**Matching a wanted effective hole mass within a set of crystals of two elements**

The task is to find, among 12 crystals of two elements, a crystal with an effective hole mass of 0.359 mₑ, within 0.050 mₑ. We calculate the effective hole mass for one candidate after another, with TPSS in Quantum ESPRESSO 7.5. All structures had first been relaxed with PBEsol, and the calculations were then done on those structures.

The following table gives the band gap for each candidate, as obtained in earlier calculations.

```
candidate    structure  band gap (eV)
NaH          rock salt          4.218
MgS           wurtzite          3.718
CaF2          fluorite          7.964
SiC        zinc blende          1.481
BP         zinc blende          1.372
CuBr          wurtzite          0.780
CuCl          wurtzite          0.865
BeS           wurtzite          3.776
ZnS           wurtzite          2.492
CdS           wurtzite          1.418
CsI          CsCl type          4.303
MgS          rock salt          3.225
```

For crystals of two elements, earlier results suggest a simple trend: the band gap and the effective hole mass tend to rise together, so a larger band gap mostly means a larger effective hole mass. We let this trend guide the search. Our starting candidate is ZnS. Its effective hole mass turns out to be 0.480 mₑ. Since the value is too high, the next candidate should have a smaller band gap. We take CdS, with 1.418 eV, which gives 0.393 mₑ. The result lies within the tolerance, which makes this the crystal sought. No further candidates need to be checked.